We search 11 crystals of space group P-3m1 that contain bromine for a formation energy of -1.8612 eV/atom, within 0.0500 eV/atom, and calculate the formation energy for one candidate at a time with PBEsol in VASP 6.6.1. From earlier calculations, I already know the volume per atom of every candidate:

| candidate | volume per atom (Å³) |
|---|---|
| Cs2CdHgBr6 | 34.1 |
| Y3Si2Br | 24.8 |
| Cs3SnPb2Br9 | 39.7 |
| Rb4TiPtBr12 | 32.1 |
| CsKBr2 | 40.6 |
| Cs2BrCl | 43.8 |
| CuAg2Br3 | 21.2 |
| SrHfBr2 | 23.6 |
| Cs2NaBr3 | 38.9 |
| Na2CuBr3 | 23.0 |
| K3BrCl2 | 32.0 |

Earlier results show a trend for crystals of space group P-3m1 that contain bromine. When their volume per atom is larger, their formation energy is mostly lower, so I let this guide the choice.

The first candidate is Y3Si2Br, and its formation energy is -0.9710 eV/atom. To bring the result down, we look for a crystal with a larger volume per atom. Cs2NaBr3, at 38.9 Å³, gives -1.7873 eV/atom. A linear estimate from the last two results points to a volume per atom of about 40.2 Å³. CsKBr2 comes closest among those left, with 40.6 Å³, and gives -1.8437 eV/atom. The result falls within the tolerance, so this is the crystal the search is after.